We look for the pressure that brings the lattice parameter c of AlInAs2 (R3m) to 19.7370 Å within 0.0300 Å, calculating with PBEsol in VASP. The possible settings for a run are limited to 0, 2, 4 and 8 GPa, so the answer has to be found among these values.

A first calculation at 0 GPa returns 20.3884 Å. Because pressure usually shortens the lattice parameters, a result that is too high tells us which side to search next. The protocol takes 4 GPa and obtains 20.0179 Å.

Assuming a straight-line dependence through the last two runs, the target would be met at about 7.0 GPa. At 8 GPa, the nearest available setting, the result is 19.7215 Å. That is within the tolerance, and no further run is needed.